For Al3Ga4As6P (R3m), we search for the pressure that brings the lattice parameter a to 3.898 Å, allowing a deviation of 0.005 Å. All runs use PBEsol in VASP. Only the following settings are available for runs: 0, 1.5, 3 and 6 GPa.

We begin at 0 GPa and obtain 3.988 Å. Our current result is too high. We know that pressure usually shortens the lattice parameters, and this tells us to move to 3 GPa. There the value is 3.938 Å. Drawing a straight line through the last two results, we expect the target near 5.4 GPa. We run at 6 GPa, the closest setting available, and obtain 3.895 Å. We have reached the target of 3.898 Å within the tolerance, which ends the search.